Pressure and the band gap of HfSnO4 (R-3m)

Calculations with vdW-DF-cx in SIESTA 5.4.2 were run to find the pressure that brings the band gap of HfSnO4 (R-3m) to 2.12 eV, within 0.01 eV. For this search, the permitted settings are 0, 2.5, 5 and 7.5 GPa and no others.

A first run at 0 GPa results in 1.92 eV. A value that is too low, from a first run at an extreme setting, leaves settings on one side only. Next in line was 5 GPa, which gave 2.12 eV. With this, the search is complete after two runs.